# Screening of crystals of space group Fm-3m that contain fluorine for a target elastic constant C44

Calculations with PBEsol in the unnamed code are used to find, among 10 crystals of space group Fm-3m that contain fluorine, a crystal whose elastic constant C44 equals 12 GPa to within 1 GPa. Only one candidate is calculated at a time.

The mean nearest-neighbour distance of each candidate, known from earlier calculations, is listed in the following table.

\begin{tabular}{lr}
\hline
candidate & mean nearest-neighbour distance (Å) \\
\hline
CaSiF6 & 1.7652 \\
In2SiF6 & 1.9937 \\
BaMnF6 & 1.9003 \\
SrGeF6 & 1.8824 \\
CaMnF6 & 1.8573 \\
MnZnF6 & 1.8306 \\
MgMnF6 & 1.8235 \\
Cs2LiLaF6 & 2.3722 \\
SrMnF6 & 1.8780 \\
Cs2SnF6 & 2.2639 \\
\hline
\end{tabular}

Candidates were chosen with reference to earlier results for crystals of space group Fm-3m that contain fluorine, which show that a larger mean nearest-neighbour distance mostly goes with a lower elastic constant C44.

For SrGeF6, the first candidate, the elastic constant C44 is calculated to be 7 GPa. This result is too low, so a crystal with a smaller mean nearest-neighbour distance is taken next: CaSiF6, with a mean nearest-neighbour distance of 1.7652 Å. It gives 12 GPa. This crystal is thus the one sought, and no further candidates were calculated. In total, two runs were made.